# Finding the biaxial strain in the (001) plane that gives TaNbAl4Ni2 (Cm) a wanted mean nearest-neighbour distance

At which biaxial strain in the (001) plane does the mean nearest-neighbour distance of TaNbAl4Ni2 (Cm) reach 2.6452 Å, within 0.0006 Å? This is answered with PBEsol calculations in VASP. Only the following settings can be run: 0, +0.75, +1.5 and +2.25 %.

Starting at +1.5 %, the value comes out as 2.6362 Å. That is lower than wanted, but from one run the direction is unclear. A run at 0 % gives 2.6464 Å. With the target between the values at 0 % and +1.5 %, the next calculation is at +0.75 %. It gives 2.6435 Å. Result: no setting found. Between 0 % and +0.75 % there is no further setting to try, and the target 2.6452 Å lies between their results without either being within the tolerance. Closest: 0 %, 2.6464 Å. Estimated crossing by a straight line: about +0.31 %.